### Setting the mean nearest-neighbour distance of Ac (fcc): a search over share of Ac replaced by La

Calculations with PET-OMat-S in UPET determine the share of Ac replaced by La at which Ac (fcc) has a mean nearest-neighbour distance of 3.8581 Å, to within 0.0100 Å. The available settings are limited to 0, 25, 50, 75 and 100 %.

At 25 % the result is 3.9310 Å. Too high. With one run the direction is unknown, so a second run is made at 75 %: 3.8024 Å. By a linear estimate the target lies at about 53 %. The next run is at the nearest available setting, 50 %: 3.8541 Å. The target was 3.8581 Å. This result is within tolerance, and the search stops here.